Setting the lattice parameter a of PbS (rock salt) by share of Pb replaced by Ir

This memo records a search for the share of Pb replaced by Ir at which PbS (rock salt) has a lattice parameter a of 5.89 Å, within 0.01 Å, using r2SCAN+rVV10 in the unnamed code. Runs are available only at the following settings: 0, 3.7, 6.25 and 12.5 %.

Run 1 at 12.5 %: 5.83 Å.
The first run used an end setting of the range and the result was too low. Only settings on one side remain. The next run uses 6.25 %, which gives 5.89 Å.
This is within tolerance of the target, and the search ends.